Which of 16 indium-doped crystals that contain oxygen has a change in volume per atom of 0.9 %, within 0.2 %? This was determined by calculating the change in volume per atom of one candidate at a time in UPET with PET-OMat-S.

Earlier calculations provide distance to the site's neighbours for all candidates, as summarised below.

```
candidate,crystal structure,defect,mean distance to neighbours (Å)
Sr4SnO6,R-3c,"In-doped, cell of 44 atoms",2.231
Zn3CdO4,Cm,"In-doped, cell of 32 atoms",2.116
Sc2Si2O7,C2/m,"In-doped, cell of 33 atoms",2.209
SiSn3O8,Cmmm,"In-doped, cell of 24 atoms",2.148
Al2O3,R-3c,"In-doped, cell of 40 atoms",2.132
CdO,zinc blende,"In-doped, cell of 32 atoms",2.113
SiGeO4,I-4,"In-doped, cell of 30 atoms",2.048
WSnO5,Cm,"In-doped, cell of 42 atoms",2.251
CaSO4,Cmcm,"In-doped, cell of 48 atoms",2.518
MnGeO3,R-3,"In-doped, cell of 40 atoms",2.164
ZrHfSi2O8,I-4m2,"In-doped, cell of 36 atoms",1.975
Y2Si2O7,C2/m,"In-doped, cell of 33 atoms",2.015
HfGeO4,Cmmm,"In-doped, cell of 24 atoms",2.182
MgZnO2,P-4m2,"In-doped, cell of 32 atoms",2.120
MgTiO3,R3c,"In-doped, cell of 40 atoms",2.104
VMnB2O6,R-3,"In-doped, cell of 40 atoms",2.167
```

Earlier results for indium-doped crystals that contain oxygen indicate that those with a larger distance to the site's neighbours mostly have a smaller change in volume per atom, and the choice was guided by this.

1. The search begins with In-doped Y2Si2O7. Its change in volume per atom comes out as 4.6 %.
2. To bring the result down, In-doped WSnO5 was tried, having a larger distance to the site's neighbours of 2.251 Å. It gives 0.1 %.
3. Taking the last two results as a straight line, the target corresponds to a distance to the site's neighbours of roughly 2.209 Å. In-doped Sc2Si2O7 (2.209 Å) is the nearest remaining candidate, and 0.9 % is obtained for it.

This is therefore the crystal that was being looked for, with the target of 0.9 % met within tolerance.